# Finding the pressure that gives CaO (rock salt) a chosen minimum direct gap

At what pressure does CaO (rock salt) reach a minimum direct gap of 3.90 eV, to within 0.01 eV? Calculations with PBEsol in Elk 10.4.9 answer this. Before these calculations, all structures had been relaxed using r2SCAN. Only the settings 0, 4, 8 and 12 GPa are available for runs.

Starting at 0 GPa, the result is 3.93 eV.

The first run used the setting at one end of the range, and its value came out too high. That leaves only the settings on one side, so 4 GPa is tried next. It gives 3.90 eV. The result lies within the tolerance, which ends the search after two runs.